Calculations with PBE in SIESTA 5.4.2 are used, one candidate at a time, to find which of 8 crystals that contain lithium has a minimum direct gap of 0.993 eV to within 0.080 eV. All calculations start from structures relaxed earlier with r2SCAN. Already known for all candidates, the mean atomic mass is collected in the table below.

| candidate | structure | mean atomic mass (u) |
|---|---|---|
| Li3TaO4 | Pmn2_1 | 33.22 |
| Li2TaNbO6 | P4/m | 38.37 |
| LiAg7O4 | R-3m | 68.84 |
| Li5AgTe3 | P-62m | 58.37 |
| LiNbS3 | R3c | 39.21 |
| NaLiSb2Se4 | Pmm2 | 73.67 |
| Li2NbVO6 | P4/m | 25.37 |
| Li2NbSbO6 | P4/m | 32.45 |

The choice of the next candidate draws on earlier results for crystals that contain lithium: there, a higher mean atomic mass mostly accompanies a smaller minimum direct gap.

For LiAg7O4, the first candidate, the minimum direct gap comes out as 0.454 eV. The result is too low, so the next candidate should have a lower mean atomic mass: Li5AgTe3, at 58.37 u, which gives 0.763 eV. To bring the value up, the next candidate is LiNbS3, whose mean atomic mass is lower at 39.21 u. The result is 1.067 eV. Here the tolerance is met, and this crystal is the one that was looked for.